### A search among crystals of three elements for a given effective hole mass

To find a crystal among 12 crystals of three elements whose effective hole mass equals 1.3 mₑ within 0.1 mₑ, we calculated the effective hole mass candidate by candidate using AM05 in VASP 6.6.1. The geometries underlying these results were relaxed with PBE in a preceding step. Values of the band gap for all candidates are available from earlier calculations and are listed below.

| candidate | structure | band gap (eV) |
|---|---|---|
| ZrSn3S8 | R-3m | 0.61 |
| LiNbO3 | R3c | 3.48 |
| AlIn4P5 | Imm2 | 0.86 |
| TaNbO5 | Cm | 2.23 |
| TiSi2O6 | C222 | 4.04 |
| Hf4SeS7 | R3m | 0.50 |
| Hf2Sn3O10 | Cmmm | 2.13 |
| Li2GeSe3 | Cc | 1.58 |
| K2BrCl | P4mm | 4.05 |
| AlB5P6 | Cm | 0.89 |
| Si3GeO8 | Immm | 3.41 |
| TaSbO5 | Pm | 1.08 |

The choice of candidates was guided by earlier results for crystals of three elements, in which a larger band gap mostly goes together with a larger effective hole mass.

The search started with Li2GeSe3, whose effective hole mass comes out as 0.6 mₑ. The value falls short of the target, and we therefore selected Si3GeO8, whose band gap of 3.41 eV is larger. Its calculation gives 1.3 mₑ. The crystal thus meets the target of 1.3 mₑ within the tolerance and is the one the search was aimed at.